Which strain along [11-20] under uniaxial stress brings the minimum direct gap of MgCdSeS (R3m) to 1.51 eV within 0.01 eV? Runs with PBEsol in VASP answer this. Calculations exist for 0, +0.75, +1.5 and +2.25 % and for no other settings.

Starting at +0.75 % yields 1.56 eV. This is too high. One run does not show which way to go, so we try +2.25 %. It gives 1.51 eV. This is within the tolerance, so the search ends.